# Which of the crystals of space group P-4m2 that contain carbon meets the elastic constant C12 requirement

Which of 9 crystals of space group P-4m2 that contain carbon has an elastic constant C12 of 125 GPa, within 3 GPa? To answer this, the elastic constant C12 is calculated with SevenNet-0 in SevenNet for one candidate after another.

For each candidate, the formation energy has been calculated before. These values are collected in the table below.

| candidate | formation energy (eV/atom) |
|---|---|
| TiSiC2 | −0.213 |
| ScZnGaC2 | 0.349 |
| ScGaCuC2 | 0.401 |
| ScGaCdC2 | 0.661 |
| MgScGaC2 | 0.370 |
| MoSiC2 | 0.203 |
| TaSiC2 | −0.048 |
| NbSiC2 | −0.001 |
| WSiC2 | 0.217 |

Since earlier results for crystals of space group P-4m2 that contain carbon mostly pair a higher formation energy with a higher elastic constant C12, the formation energy of each candidate serves as a guide to its elastic constant C12.

We start with ScGaCdC2, which gives 159 GPa. Since the value is too high, the next choice is ScGaCuC2, with a lower formation energy of 0.401 eV/atom. The result is 166 GPa. Against expectation, ScGaCuC2 lies further from the target. The formation energy alone does not decide the outcome, so the search goes on. Since the value is too high, the next choice is MoSiC2, with a lower formation energy of 0.203 eV/atom. The result is 98 GPa. A linear estimate puts the target at a formation energy of about 0.282 eV/atom. Of the remaining crystals, WSiC2 comes closest with 0.217 eV/atom, and its calculation gives 124 GPa. The result lies within the tolerance, which makes this the crystal the search set out to find.